This entry finds the pressure at which the volume per atom of MnCuO2 (P-1) reaches 11.06 Å³, within 0.02 Å³. Calculations with r2SCAN in VASP 6.6.1 supply each value. Only the settings 0, 1.5, 3 and 4.5 GPa are available for this search.

At 0 GPa, the first calculation gives 11.47 Å³. The value so far is too high. Since pressure lowers the volume per atom, the search moves to 3 GPa, which gives 11.19 Å³. A straight line through the last two runs reaches the target at about 4.4 GPa. The nearest available setting is 4.5 GPa, and it gives 11.06 Å³. This meets the target of 11.06 Å³ within the tolerance, so no further run follows.